Screening crystals that contain lead for a given minimum direct gap

Which of these 12 crystals that contain lead has a minimum direct gap of 2.4 eV, within 0.1 eV? To find out, we calculate the minimum direct gap candidate by candidate, with LDA (VWN) in FLEUR. All structures had first been relaxed with PBE, and the calculations were then done on those structures. Below, the candidates are listed with their mean atomic mass, which we know beforehand.

```
candidate	structure	mean atomic mass (u)
Hg2Pb2Se3S	Pm	136
BaTi2PbO6	P4/mmm	54
CsPbBr3	cubic perovskite	116
CaPb2Cl6	I4/mmm	74
MgPb2F6	P-3m1	61
TiSnPb2O6	Imm2	68
Ti2SnPbO6	P4/mmm	52
HfTiPb2O6	Imm2	74
TiSnPb2O6	P4/mmm	68
SnPbTe2	R-3m	145
Mg3PbF8	Cmmm	36
PbBiSbO6	P312	70
```

To choose among the candidates, we use a trend seen in earlier results for crystals that contain lead: those with a higher mean atomic mass mostly show a smaller minimum direct gap.

We begin with MgPb2F6, which gives 4.6 eV. The result is above the target. We therefore choose a candidate with a higher mean atomic mass, namely CsPbBr3 at 116 u, and obtain 1.6 eV. Since the value is too low, the next candidate should have a lower mean atomic mass. We take CaPb2Cl6, with 74 u, which gives 2.4 eV. With this, the target of 2.4 eV is met, and the search among the crystals ends.